# Screening crystals of space group Cmc2_1 for a given band gap

The search covers 10 crystals of space group Cmc2_1, with the goal of a band gap of 4.5 eV to within 0.2 eV. Candidates are calculated one by one with mBJ as implemented in VASP. The crystal structures were relaxed beforehand with a different method, r2SCAN.

For all candidates, the mean atomic mass is available in advance, as shown below.

| candidate | mean atomic mass (u) |
|---|---|
| ScTaO4 | 48.32 |
| Al3As2P | 43.63 |
| Zn3SO2 | 43.37 |
| In3As2P | 87.55 |
| Ga3As2P | 65.00 |
| Zn3Te2S | 80.57 |
| Ge3N2O3 | 36.74 |
| Na2GeO3 | 27.77 |
| Cs2Te3 | 129.72 |
| Zr3N2O3 | 43.71 |

Among crystals of space group Cmc2_1, a higher mean atomic mass has mostly gone with a smaller band gap in earlier results, and the search makes use of this. For the first candidate, Al3As2P, the calculated band gap is 2.5 eV. This is too low, so the next candidate should have a lower mean atomic mass: Na2GeO3, with 27.77 u. It gives 6.0 eV. From the last two results, a linear estimate puts the target at a mean atomic mass of about 34.57 u. The best match among the remaining candidates is Ge3N2O3, with 36.74 u. It gives 2.9 eV. The interval from 27.77 u to 36.74 u is where, according to the results and the guiding rule, the mean atomic mass of the wanted crystal should lie. None of the candidates not yet computed falls inside it, and the search therefore ended without a result. Its closest approach was Na2GeO3, at 6.0 eV.